At which strain along [001] under uniaxial stress does the Fermi velocity of NiSi2 (fluorite) come to 6.940 ×10⁵ m/s, within 0.010 ×10⁵ m/s? We answer this with revPBE calculations in SIESTA. Calculations are only available at the following settings: -3, -2, -1 and 0 %.

To begin with, we calculate at 0 % and get 7.056 ×10⁵ m/s. A first run at the outermost setting gave a value that was too high. The only way to go from there is toward the other end, so we tried -1 % next and got 7.004 ×10⁵ m/s.

A straight line through the last two runs reaches the target at about -2.2 %. The nearest available setting is -2 %, which gives 6.934 ×10⁵ m/s. That is within the tolerance, so the search stops here.